This search looked for the share of Al replaced by Ga that brought the shear modulus of Al2O3 (R-3c) to 94 GPa, within 3 GPa, using PBEsol calculations in VASP. Runs were possible only at 0, 25, 50, 75 and 100 %.

A first run was made at 0 %, giving 154 GPa.

The value from the first run, made at the edge of the available settings, was too high. This left settings on one side only. 25 % came next and gave 136 GPa.

A straight line through the last two runs reached the target at about 83 %. The nearest available setting was 75 %, which gave 106 GPa.

The straight line through the two latest points met the target at about 95 %. At 100 %, the nearest available setting, the result was 95 GPa.

This met the target within the tolerance. In all, four runs were made.